**Picking a crystal from films with (100) faces to match a set density of states near the Fermi level**

I want to find, among 13 films with (100) faces, one with a density of states near the Fermi level of 0.716 states/eV per atom within 0.050 states/eV per atom. Each candidate is calculated separately with PBEsol in the unnamed plane-wave code. Earlier calculations give the mean nearest-neighbour distance of each candidate, as listed below.

```
candidate        crystal structure                     film  mean nearest-neighbour distance (Å)
Fe2Ru5B14(100)                   –  10 Å, Fe at the surface                               1.8720
ThOsSi3(100)                  I4mm                   10.5 Å                               2.4956
Ir2Ru5B14(100)                   –  10 Å, Ir at the surface                               1.8956
LaCeMg4Zn4(100)                  –   9 Å, Ce at the surface                               2.7108
LaYMg4Zn4(100)                   –    9 Å, Y at the surface                               2.7022
Ni2PtRu3(100)                 Pmma                    5.6 Å                               2.5103
RuB2(100)                     Pmmn                   18.5 Å                               1.9095
ThPt2B2C(100)               I4/mmm                    7.6 Å                               1.9024
Li2InSbSe4(100)              I-4m2                   13.9 Å                               2.6886
Co2Ru5B14(100)                   –  10 Å, Co at the surface                               1.8749
Fe3Ni2Pt(100)                 Pmma                    3.6 Å                               2.4022
Nb8Sn(100)                  I4/mmm                    9.8 Å                               2.7189
LaMg2Zn2(100)                    –   9 Å, La at the surface                               2.7165
```

In earlier results for films with (100) faces, the density of states near the Fermi level is mostly higher when the mean nearest-neighbour distance is larger. This tells me which candidate to try.

The first candidate is Co2Ru5B14(100). Its density of states near the Fermi level is 0.308 states/eV per atom.

The result is below the target. Next I try Fe3Ni2Pt(100), whose mean nearest-neighbour distance is larger (2.4022 Å), and obtain 1.014 states/eV per atom.

To bring the value down I need a smaller mean nearest-neighbour distance, so I calculate ThPt2B2C(100) (1.9024 Å) and find 0.734 states/eV per atom.

With this I have found the crystal for the target of 0.716 states/eV per atom after three runs.